Which of 11 silver-doped crystals has a substitution energy of 1.457 eV, within a tolerance of 0.090 eV? To answer this, the substitution energy of individual candidates is calculated in turn with PET-OMat-S in UPET.

For each candidate, the distance to the site's neighbours has been determined in previous calculations, as summarised in the table below.

| candidate | crystal structure | defect | mean distance to neighbours (Å) |
|---|---|---|---|
| Au2PdSn3 | R-3c | Ag-doped, cell of 24 atoms | 2.9116 |
| SrTi2PbO6 | I4mm | Ag-doped, cell of 40 atoms | 2.6729 |
| TaRe | Cmmm | Ag-doped, cell of 32 atoms | 2.8368 |
| HfPbO3 | R3c | Ag-doped, cell of 30 atoms | 2.6923 |
| PaIr3 | P4/mmm | Ag-doped, +2.4% biaxial strain in the (001) plane, cell of 32 atoms | 2.9252 |
| MnAl2FeRh4 | P4/mmm | Ag-doped, cell of 32 atoms | 2.6636 |
| MgCu2GeTe4 | I-42m | Ag-doped, cell of 40 atoms | 2.7706 |
| CdO | zinc blende | Ag-doped, cell of 32 atoms | 2.2747 |
| CoSi2 | fluorite | Ag-doped, cell of 24 atoms | 2.5152 |
| TiAu2 | I4/mmm | Ag-doped, cell of 27 atoms | 2.8478 |
| Mg2ZnO3 | P-3m1 | Ag-doped, cell of 24 atoms | 2.2840 |

For silver-doped crystals, previous results suggest that the distance to the site's neighbours and the substitution energy tend to move in opposite directions: those with a larger distance to the site's neighbours mostly have a lower substitution energy. This serves as a guide in the present search. For Ag-doped MnAl2FeRh4, the first crystal considered, the substitution energy comes out as 1.555 eV. To lower the result, a candidate with a larger distance to the site's neighbours is selected, namely Ag-doped HfPbO3 (2.6923 Å). It yields 2.526 eV. The result for Ag-doped HfPbO3 moved away from the target, contrary to the rule of thumb, which shows that the distance to the site's neighbours is not the only factor. Since the result exceeds the target, the next candidate is chosen with a larger distance to the site's neighbours. This is Ag-doped PaIr3, with a distance to the site's neighbours of 2.9252 Å, and its calculation yields 1.463 eV. The result matches the target of 1.457 eV within the tolerance, so this crystal is identified as the one sought.